# Tuning the maximum zone-centre phonon frequency without LO shift of ZnCdF4 (Cmmm) through the pressure

Our aim is to find the pressure at which ZnCdF4 (Cmmm) has a maximum zone-centre phonon frequency without LO shift of 511.1 cm⁻¹, within 4.0 cm⁻¹. To this end we carry out a series of PBEsol calculations in Quantum ESPRESSO 7.5. The calculations, however, can be carried out only at 0, 3, 6, 9 and 12 GPa, so any answer has to come from among these settings.

Starting at 0 GPa, we obtain 484.4 cm⁻¹. A value that is too low at an end of the range tells us which way to go, since settings exist on one side only. The next step is 3 GPa, and this run gives 509.0 cm⁻¹. The result therefore lies close enough to the target of 511.1 cm⁻¹, and we stop after two runs.